The question is which of 12 films that contain magnesium has a surface energy of 1.58 J/m², within 0.05 J/m². The surface energy is calculated for one candidate at a time, with LDA in VASP 6.6.1.

For each candidate, earlier calculations provide the mean nearest-neighbour distance. The table collects these values.

| candidate | crystal structure | film | mean nearest-neighbour distance (Å) |
|---|---|---|---|
| Mg4Se3S(11-20) | R3m | 10.3 Å | 2.4598 |
| MgO(110) | zinc blende | 11.2 Å | 1.9219 |
| MgAl2InSi2(100) | Pmn2_1 | 7.9 Å | 2.6138 |
| MgF2(001) | rutile | 7.5 Å | 1.8932 |
| MgSn2Br6(10-10) | P-31m | 18.2 Å | 2.6946 |
| MgZn2O3(11-20) | P3m1 | 8.0 Å | 1.8971 |
| MgCdTe2(11-20) | P3m1 | 9.1 Å | 2.7265 |
| MgTiB4(11-20) | P6/mmm | 7.5 Å | 1.9003 |
| Mg2SeS(11-20) | R3m | 6.1 Å | 2.4022 |
| MgHgS2(11-20) | R3m | 4.1 Å | 2.3617 |
| MgTi2O5(001) | Cmcm | 9.9 Å | 1.8301 |
| MgSnSeS(11-20) | R3m | 7.8 Å | 2.5132 |

Earlier results for films that contain magnesium help here. In them, mean nearest-neighbour distance and surface energy mostly move in opposite directions. The choice of candidate follows from this.

We start with Mg4Se3S(11-20). The calculation gives 0.60 J/m².

This result is too low. A crystal with a smaller mean nearest-neighbour distance is tried next. That is MgTiB4(11-20), with a mean nearest-neighbour distance of 1.9003 Å. It gives 3.71 J/m².

A straight line through the last two results puts the target at a mean nearest-neighbour distance of about 2.2835 Å. Among the remaining candidates, MgHgS2(11-20) comes nearest, at 2.3617 Å. It gives 0.40 J/m².

The result is too low. The search moves to a smaller mean nearest-neighbour distance. The next candidate is MgO(110), at 1.9219 Å. It yields 1.60 J/m².

This is within the tolerance of the target. This crystal is the one we were looking for.